Question: at which thickness of a hydrogen-capped film with (11-20) faces does the band gap of SiC (wurtzite) reach 2.70 eV, within 0.02 eV? Calculations with PBEsol in Quantum ESPRESSO answer it. Runs are available only at 6.2, 7.7, 9.2 and 10.8 Å.

At 6.2 Å, the first run gives 3.26 eV. First run: extreme setting, value too high. Remaining settings lie on one side. Run at 7.7 Å gives 2.90 eV. Right direction, but not far enough. So the next run is at 9.2 Å. Result: 2.69 eV. That is close enough to 2.70 eV. Search done after three runs.